Which of 14 crystals that contain silicon has a minimum direct gap of 7.5 eV, within 0.2 eV? Candidates are calculated one at a time, using PBE0@PBE in GPAW. The geometries are r2SCAN-relaxed.

The table below gives the known mean atomic mass of each candidate.

```
candidate           mean atomic mass (u)
ZrSiC2 (R3m)                        35.8
LaLuSi2O7 (C2)                      43.8
Si11Sn (Pmm2)                       35.6
Si2GeN4 (Imma)                      26.4
Zr2SiSnO8 (Pmmm)                    38.1
SiO2 (P6_222)                       20.0
Zr3SiO8 (P2/m)                      35.8
SiGe2Sn3N8 (Pm)                     45.8
Si2Ge (Imm2)                        42.9
Sr3Si2P4 (C2/c)                     49.2
SiO2 (C222_1)                       20.0
HfSiSe4 (I4_1/amd)                  87.1
Al2SiO5 (C2/c)                      20.3
Si3GeO8 (P312)                      23.7
```

Earlier results cover crystals that contain silicon. In these, the minimum direct gap is mostly smaller where the mean atomic mass is higher. The search uses this as a guide.

The first candidate is Sr3Si2P4. Its minimum direct gap comes out at 2.5 eV.

The result falls short of the target. So the search moves to a lower mean atomic mass, picking SiO2 (P6_222) (20.0 u). The result is 8.5 eV.

By a linear estimate, the target lies near a mean atomic mass of 24.9 u. The next candidate is Si3GeO8 (23.7 u), the closest left. It gives 7.5 eV.

The result matches 7.5 eV. This crystal is the answer.